Finding a target volume per atom for FeCuSe2 (P3m1) by varying the biaxial strain in the (0001) plane

Our question is simple to state: what biaxial strain in the (0001) plane brings the volume per atom of FeCuSe2 (P3m1) to 21.179 Å³, to within 0.040 Å³? Calculations with PET-OMat-S in UPET will tell us. Runs are available at -1.5, -0.75, 0, +0.75 and +1.5 % and at no other settings.

To begin, we try 0 %. The result is 21.359 Å³.
It helps to recall that stretching a crystal usually gives it more volume. With the value too high, this points us toward -1.5 %, which gives 20.993 Å³.
A straight line through the last two runs reaches the target at about -0.74 %. The nearest available setting is -0.75 %, which gives 21.176 Å³.
This is within the tolerance of the target, so the search ends here after three runs.